### Finding the strain along [11-20] under uniaxial stress that gives LaAlO3 (R-3c) the minimum direct gap we want

Here is how I looked for the strain along [11-20] under uniaxial stress that brings the minimum direct gap of LaAlO3 (R-3c) to 3.751 eV, within 0.020 eV. All runs used PBEsol in the unnamed plane-wave code. Only 0, +0.75, +1.5 and +2.25 % are available as settings for these runs.

At 0 %, the first result was 3.968 eV.

After the first result came back too high at an end of the range, the search could only go one way. +0.75 % was next in line and returned 3.739 eV. That was close enough, so the search ended after two runs.